## Search over strain along [0001] under uniaxial stress for a specified volume per atom of SiC (P6_3mc)

This entry records a search for the strain along [0001] under uniaxial stress at which SiC (P6_3mc) has a volume per atom of 10.349 Å³, to within 0.020 Å³. All runs use Tersoff in LAMMPS. Only the settings -1.5, 0, +1.5 and +3 % were available for the calculations.

The series began at 0 %, with a result of 10.085 Å³. Since the value so far is too low and stretching a crystal usually gives it more volume, the search continued with +1.5 %. This run gave 10.212 Å³. A linear estimate from the last two results places the target near +3.1 %. The run at +3 %, the closest setting available, gave 10.341 Å³. This meets the target of 10.349 Å³: at +3 %, the result is 10.341 Å³. The search took three runs.

The runs described above are listed below in the order in which they were carried out.

| strain (%) | volume per atom (Å³) |
|---|---|
| 0 | 10.085 |
| 1.5 | 10.212 |
| 3 | 10.341 |